Calculations with PBEsol in VASP 6.6.1 were used to find at which pressure the volume per atom of AlInAs2 (R3m) came to 24.03 Å³, within 0.10 Å³. No runs were possible at settings other than 0, 2, 4 and 8 GPa.

The first run, at 0 GPa, gave 25.45 Å³.
The last value was too high. The next setting, 2 GPa, was taken from the side indicated by the fact that pressure lowers the volume per atom, and the run gave 24.71 Å³.
A linear estimate from the last two runs put the target at about 3.8 GPa, so the next run was at 4 GPa, the closest setting available. It gave 24.07 Å³.
The result matched the target of 24.03 Å³ within the tolerance, and no further runs were made.

The following table records every run described above, in order of execution.

```
pressure (GPa)  volume per atom (Å³)
0                              25.45
2                              24.71
4                              24.07
```